Screening films with (001) faces for a target electron affinity

Among 11 films with (001) faces, a crystal with an electron affinity of 2.71 eV, within 0.20 eV, was sought. Candidates were calculated one after another using revTPSS in VASP. The geometries had been relaxed with a different method, PBEsol, prior to these calculations.

The following values of band gap, one per candidate, came from earlier calculations.

<table>
<tr><th>candidate</th><th>crystal structure</th><th>film</th><th>band gap (eV)</th></tr>
<tr><td>Ba2ZnO3(001)</td><td>C2/c</td><td>6.2 Å</td><td>2.39</td></tr>
<tr><td>Zn3SbP5(001)</td><td>–</td><td>14 Å, Sb at the surface</td><td>1.31</td></tr>
<tr><td>MgZnO2(001)</td><td>–</td><td>8 Å, Zn at the surface</td><td>1.46</td></tr>
<tr><td>Ta3In3Te4O8(001)</td><td>–</td><td>8 Å, Te at the surface</td><td>0.25</td></tr>
<tr><td>Ta3In3Se4O8(001)</td><td>–</td><td>8 Å, Se at the surface</td><td>0.50</td></tr>
<tr><td>SnS2(001)</td><td>Fd-3m</td><td>10.4 Å</td><td>1.05</td></tr>
<tr><td>SnO2(001)</td><td>rutile</td><td>8.0 Å</td><td>0.72</td></tr>
<tr><td>Na3AlP2(001)</td><td>Ibam</td><td>9.0 Å</td><td>1.23</td></tr>
<tr><td>TiO2(001)</td><td>P4_2/mnm</td><td>7.4 Å</td><td>1.71</td></tr>
<tr><td>ZrHfO4(001)</td><td>P2_1/c</td><td>10.7 Å</td><td>3.80</td></tr>
<tr><td>KF(001)</td><td>rock salt</td><td>21.2 Å</td><td>5.49</td></tr>
</table>

The choice was guided by earlier results for films with (001) faces: in most of them, a larger band gap came with a smaller electron affinity. KF(001) was calculated first and gave 0.55 eV. To bring the value up toward the target, ZrHfO4(001) was taken next for its smaller band gap of 3.80 eV. The result was 2.75 eV. This crystal was accepted as the one sought, which ended the search.